The aim here is to find the biaxial strain in the (0001) plane at which the strain normal to the plane of Cd6TeSe2S3 (P3m1) reaches 0.938 %, within 0.090 %. This is done with calculations using Stillinger-Weber in LAMMPS 22 Jul 2025. Only a fixed set of settings is available for the runs, namely -1.5, -0.75, +0.75 and +1.5 %.

A first run is made at +0.75 %, and it gives -0.435 %. At this stage the value is too low. Since a crystal that is stretched in a plane usually gets thinner across it, the search moved to -1.5 %, and the calculation there gave 0.886 %. This result is close enough to the target of 0.938 %, and the search stops after two runs.